Finding the strain along [010] under uniaxial stress that gives SiC (Imm2) a target transverse strain

Here we search for the strain along [010] under uniaxial stress that brings the transverse strain of SiC (Imm2) to -0.320 % within 0.030 %, using LDA in SIESTA. The available settings are -1.5, -0.75, +0.75 and +1.5 %, and no others can be used for a run.

At +0.75 %, the starting point, the result is -0.160 %. At this point the value is too high. Recall that a crystal that is stretched in one direction usually shrinks across it. Following this, we move to +1.5 %, which gives -0.326 %. This matches the target of -0.320 % within the tolerance, so the search stops after two runs. By interpolation, the setting for exactly -0.320 % is about +1.473 %.